Crystals of space group R-3: selection by Debye temperature

The aim is to find which of 12 crystals of space group R-3 has a Debye temperature of 532.81 K, within 10.00 K. The Debye temperature is calculated with MACE-MPA-0 in MACE 0.3.16, one candidate at a time.

Before the search, the mean atomic mass of all candidates is known. The values are given below.

| candidate | mean atomic mass (u) |
|---|---|
| Y6MoO12 | 43.23 |
| AlGaB2O6 | 21.43 |
| ZnGeCl6 | 43.84 |
| Pr2TiAlO6 | 45.27 |
| MgHgC2O6 | 34.49 |
| RbSn2Sb3O12 | 48.90 |
| LaZn2SbO6 | 48.74 |
| PdPt3Te8 | 142.71 |
| ScFeBi2O6 | 61.48 |
| La2MgSiO6 | 42.62 |
| Sr6Li2SbAsO12 | 42.19 |
| RbSn2As3O12 | 41.09 |

Earlier results for crystals of space group R-3 indicate that the mean atomic mass and the Debye temperature mostly move in opposite directions. Candidates with a higher mean atomic mass are therefore expected to have a lower Debye temperature.

The search begins with La2MgSiO6, and the calculation gives 554.08 K.

This is too high, so the next candidate should have a higher mean atomic mass: Pr2TiAlO6, with 45.27 u. It gives 314.90 K.

This is too low, so the next candidate should have a lower mean atomic mass: Y6MoO12, with 43.23 u. It gives 473.65 K.

The search ended without a match. Judging from the results so far and the rule that guided the search, the sought crystal should have a mean atomic mass between 42.62 u and 43.23 u, but none of the untried candidates falls in that range. The closest result, 554.08 K, belonged to La2MgSiO6.